How the biaxial strain in the (0001) plane controls the volume per atom of AlGaIn2O6 (R3)

We seek the biaxial strain in the (0001) plane at which AlGaIn2O6 (R3) has a volume per atom of 11.258 Å³. A deviation of 0.020 Å³ is accepted. The volume per atom is calculated with PBEsol, using VASP 6.6.1. Runs are possible at 0, +1, +2 and +3 %, and at no other setting.

The search starts at +2 %, which gives 11.135 Å³. The current value is too low. We recall that stretching a crystal usually gives it more volume. This points to +3 % as the next setting, and the calculation gives 11.268 Å³. This is within the tolerance. No further run is needed. By interpolation, the setting for exactly 11.258 Å³ is about +2.92 %.